# Which biaxial strain in the (0001) plane gives Ta2Nb3N5 (P-6m2) the wanted mean nearest-neighbour distance

The target was a mean nearest-neighbour distance of 2.227 Å for Ta2Nb3N5 (P-6m2), within 0.002 Å, reached by varying the biaxial strain in the (0001) plane. The calculations used SevenNet-l3i5 in SevenNet 0.13.0. Runs were possible only at -2.4, -1.2, 0, +1.2 and +2.4 %.

Run 1 was made at 0 % and gave 2.240 Å.

It is known that stretching a crystal usually moves its atoms apart. Because the current value was too high, -2.4 % was chosen next. It gave 2.216 Å.

The last two results, joined by a straight line, pointed to about -1.3 %. The nearest setting was -1.2 %, which gave 2.228 Å.

The result fell inside the tolerance, so no further runs were made. The search took three runs.

Below is the full sequence of runs, given in the order they were performed.

```
strain (%)  mean nearest-neighbour distance (Å)
0                                         2.240
-2.4                                      2.216
-1.2                                      2.228
```